# Adjustment of pressure toward a set mean nearest-neighbour distance for Si3N4 (Fd-3m)

The target was a mean nearest-neighbour distance of 1.8094 Å for Si3N4 (Fd-3m), within 0.0020 Å, reached by varying the pressure. The calculations used PET-OMat-S in UPET. Runs were possible only at 0, 4, 8 and 16 GPa.

The search started at 0 GPa, which gave 1.8163 Å. The value so far was too high. Since pressure usually brings the atoms closer together, the next run used 8 GPa, which gave 1.8003 Å. A straight line through the two latest runs gave about 3.5 GPa for the target, so the next run was at 4 GPa, the closest available. It gave 1.8081 Å. As this lay within the tolerance, the search stopped here, having used three runs.